# The volume per atom of NiAu (C2/m) as a function of biaxial strain in the (100) plane

At which biaxial strain in the (100) plane does the volume per atom of NiAu (C2/m) come to 13.551 Å³, within 0.020 Å³? We answer this with PBEsol calculations in VASP. Runs are available at -3, -2, -1 and 0 % and at no other setting.

The first run, at -3 %, gives 13.283 Å³.

It is known that stretching a crystal usually gives it more volume. As the present result is too low, the search continues with -2 % and finds 13.407 Å³.

The linear estimate from the last two runs points to about -0.8 %, so we run at -1 %, the closest available setting. It yields 13.542 Å³.

With this the search reaches 13.551 Å³ within the tolerance and stops.